### Which of the crystals that contain sulfur meets a band gap target

The search covers 8 crystals that contain sulfur. Sought: a band gap of 3.0 eV within 0.1 eV, calculated with MS0 in VASP 6.6.1, one candidate per run. Before these calculations, each structure was relaxed with HSE06.

Listed below, the mean atomic mass of every candidate, known beforehand.

| candidate | structure | mean atomic mass (u) |
|---|---|---|
| GeS2 | I-42d | 46 |
| Ag3AsS4 | Pmn2_1 | 66 |
| Mg2CdSeS2 | Cmc2_1 | 51 |
| Ga4CdSb4S | R3m | 91 |
| InAg2BS4 | I-4 | 59 |
| ZnGaAsS | R3m | 61 |
| BeAg2SnS4 | I-4 | 59 |
| YS2 | C2/m | 51 |

Earlier results for crystals that contain sulfur show that a higher mean atomic mass mostly goes with a smaller band gap. This guides the choice of the next candidate.

First candidate: InAg2BS4, with a band gap of 1.5 eV.

Being below the target, this result points to a crystal with a lower mean atomic mass. Mg2CdSeS2, whose mean atomic mass is 51 u, gives 3.1 eV.

This crystal meets the target within tolerance, found after two runs. End of search.